**Tuning the minimum direct gap of AlAs (zinc blende) through the thickness of a film with (110) faces**

This section asks which thickness of a film with (110) faces gives AlAs (zinc blende) a minimum direct gap of 1.298 eV, within 0.040 eV. Each run is an LDA calculation in GPAW. Before these calculations, all structures were relaxed with PBE. We can run calculations at 6.1, 10.1, 14.2 and 18.2 Å, and at no other settings.

The search begins at 18.2 Å, with a result of 1.504 eV. Next came 14.2 Å, which gave 1.369 eV. It was chosen because the first run, made at the outermost setting, had produced a value that was too high, leaving only the settings on one side. The step helped, though not enough. Continuing to 10.1 Å gives 1.271 eV. The result falls within the tolerance, which completes the search in three runs.